**Searching crystals that contain hafnium for a given Debye temperature**

The task in this entry is to find, among 9 crystals that contain hafnium, one whose Debye temperature is 374.2 K within 7.0 K. Each candidate is calculated separately with SevenNet-0 in SevenNet 0.13.0. For each candidate, the table gives its mean nearest-neighbour distance from earlier calculations.

| candidate | mean nearest-neighbour distance (Å) |
|---|---|
| ZrHfSnO6 (P3m1) | 2.21 |
| HfSiSn2O8 (Pmmm) | 1.97 |
| HfTiNbN3 (P3m1) | 2.18 |
| BaHfAl2O6 (P4/mmm) | 2.01 |
| HfNiSi2 (Pmn2_1) | 2.48 |
| Sr3Hf2NbO9 (P-3m1) | 2.23 |
| Na8HfO6 (R-3) | 2.25 |
| HfTi2C3 (Immm) | 2.19 |
| HfTiN2 (Cm) | 2.17 |

In earlier results for crystals that contain hafnium, crystals with a larger mean nearest-neighbour distance mostly had a lower Debye temperature. I rely on this when picking the next candidate.

1. Beginning with HfTiNbN3, I get 464.9 K.
2. That is too high, so I turn to a crystal with a larger mean nearest-neighbour distance: Na8HfO6, whose mean nearest-neighbour distance is 2.25 Å. It gives 374.7 K.

This crystal meets the target of 374.2 K, so the search ends here.